Finding the strain along [0001] under uniaxial stress that gives CdS (wurtzite) the wanted band gap

This page tracks a search: what strain along [0001] under uniaxial stress brings the band gap of CdS (wurtzite) to 1.039 eV, to within 0.008 eV? The calculations use PBEsol in the unnamed code. Only -2, -1, 0, +1 and +2 % are available as settings for the runs.

Our first run uses -1 % and returns 1.123 eV. This is too high, and one run does not show which way to go, so we try -2 % next. It gives 1.124 eV. That step takes us away from the target, so we go the other way, to 0 %, and obtain 1.093 eV.

The last step goes the right way but not far enough, so we continue to +2 %. It gives 1.021 eV. The runs at 0 % and +2 % enclose the target, so we pick +1 % between them and obtain 1.059 eV. We find no setting that hits 1.039 eV. The results for +1 % and +2 % sit on either side of it, both outside the tolerance. Of the two, +2 % is closer, with 1.021 eV. A straight line through both results crosses 1.039 eV near +1.5 %.